**Shear strain between [010] and [001] needed for a target mean nearest-neighbour distance in TaNbP2 (Imm2)**

Goal: find the shear strain between [010] and [001] at which TaNbP2 (Imm2) has a mean nearest-neighbour distance of 2.545 Å, within 0.001 Å. We use LAK calculations in VASP 6.6.1. The data set covers 0, +1.5, +3 and +4.5 % and no other settings.

The first run, at 0 %, gives 2.552 Å. The first run used a setting at one end of the range. Its result was too high. Only settings on one side are left. The next run uses +3 % and gives 2.537 Å. A linear estimate from the last two runs gives about +1.4 %. We run at the nearest setting, +1.5 %, and get 2.545 Å. This matches the target of 2.545 Å within the tolerance. The search stops after three runs.